Goal: a Young's modulus of 422.9 GPa, within 10.0 GPa, among 13 crystals that contain niobium. Candidates are run singly with PET-OMAD-S in UPET 0.3.1. The table lists the formation energy of every candidate, taken from earlier calculations.

```
candidate           formation energy (eV/atom)
NbW3 (P2/m)                             -0.030
TaNb3Sb4 (Pmm2)                         -0.185
Nb2Mo (Fmmm)                            -0.041
NbAlIr2 (P4/mmm)                        -0.758
TaNb2VAs2P2 (Pmm2)                      -0.842
Nb5MoN6 (Amm2)                          -1.179
Nb3Sb (Pm-3n)                           -0.328
TaNb3N4 (C2)                            -1.294
Hf3NbN4 (Cmmm)                          -1.756
TaNb (P2_1/m)                           -0.001
Ta4NbWC6 (P3m1)                         -0.533
Nb6B3C (Amm2)                           -0.611
Nb2VCN2 (I4mm)                          -0.969
```

The choice is guided by earlier results for crystals that contain niobium: where the formation energy is higher, the Young's modulus is mostly lower.

Starting with NbAlIr2, the calculated Young's modulus is 301.1 GPa. TaNb3N4 follows, chosen for its lower formation energy of -1.294 eV/atom. Result: 469.9 GPa. A straight-line estimate gives a formation energy of about -1.145 eV/atom. Of the remaining candidates, Nb5MoN6 at -1.179 eV/atom is nearest. Result: 429.7 GPa. That meets the target within the tolerance. This crystal is the one sought, and the search ends here.